# Screening of crystals of space group P6_3mc for a given elastic constant C44

We sought the crystal among 8 crystals of space group P6_3mc whose elastic constant C44 is 55.19 GPa, within 2.00 GPa. The elastic constant C44 was calculated for one candidate at a time with r2SCAN in VASP 6.6.1. Earlier calculations provide the formation energy for every candidate. These values are given in the following table.

| candidate | formation energy (eV/atom) |
|---|---|
| SiGe | 0.02 |
| MgS | −1.66 |
| KSnSb | −0.43 |
| Si2PbC3 | 0.46 |
| AlGaInSb3 | −0.21 |
| HgS | −0.19 |
| Ga4SbP3 | −0.39 |
| KSnAs | −0.50 |

The search is guided by a trend seen in earlier results for crystals of space group P6_3mc. In these, a higher formation energy is mostly accompanied by a higher elastic constant C44.

For the first candidate, KSnSb, the elastic constant C44 came out as 14.51 GPa.

To raise the result, the next candidate needed a higher formation energy. Si2PbC3, with 0.46 eV/atom, gave 95.95 GPa.

The last two results define a straight line that reaches the target at a formation energy of about 0.01 eV/atom. The nearest remaining candidate, SiGe with 0.02 eV/atom, gave 53.84 GPa.

It is therefore the crystal that was looked for. The search required three runs.